# LaYTa2O8 (C2): density against biaxial strain in the (001) plane

LaYTa2O8 (C2): which biaxial strain in the (001) plane gives a density of 7.46 g/cm³, to within 0.01 g/cm³? Calculations with PBE in the unnamed code should answer this. Calculations are limited to the settings -0.75, 0, +0.75 and +1.5 %.

Run 1, at +0.75 %, gives 7.40 g/cm³. -0.75 % next, because the value is too low and stretching a crystal usually lowers its density. Result: 7.52 g/cm³. The last two runs, joined by a straight line, meet the target at roughly 0.00 %. Using 0 %, the nearest available, gives 7.46 g/cm³. That meets the target of 7.46 g/cm³ within tolerance. No further runs needed.